Calculations with PBEsol in VASP are used to find out which biaxial strain in the (001) plane brings the mean nearest-neighbour distance of CdSiP2 (I-42d) to 2.335 Å, to within 0.001 Å. Only a fixed set of settings is available for the runs, namely -1.5, -0.75, 0, +0.75 and +1.5 %.

The value at -0.75 %, the first setting tried, is 2.322 Å. Because stretching a crystal usually moves its atoms apart, and the value at this point is too low, it makes sense to move to +0.75 %. This run gave 2.331 Å. Following a straight line through the last two points, the target should be reached at about +1.42 %. At +1.5 %, the closest setting available, the result is 2.335 Å. With this value inside the tolerance, the search is finished.